The aim was a strain normal to the plane of 1.9 % for La2AlFeO6 (C2/m), within 0.2 %, by adjusting the biaxial strain in the (100) plane. All runs were PBEsol calculations in Quantum ESPRESSO 7.5. We can run at -2, -1, +1 and +2 %, but not at anything in between or beyond those.

I started at +1 %, which gave −0.8 %. So far the value had come out too low. As a crystal that is stretched in a plane usually gets thinner across it, the sensible next step was −1 %, and that run gave 0.9 %.

Going by a straight line through the two most recent runs, the target should lie near −2.2 %. I used the nearest available setting, −2 %, which gave 1.8 %. That falls within the tolerance, so no further runs were needed.